The volume per atom of Cu2ZnSnS4 (I-4) is to be brought to 19.66 Å³, within 0.02 Å³, by varying the biaxial strain in the (001) plane. Each run is a PBEsol calculation in GPAW 26.7.0. Only the settings 0, +1.2, +2.4 and +3.6 % are available for runs.

A first run at +2.4 % yields 19.81 Å³. So far the value is too high, and stretching a crystal usually gives it more volume. Hence the next run uses +1.2 %. Result: 19.66 Å³. That is within the tolerance. The search stops here, after two runs.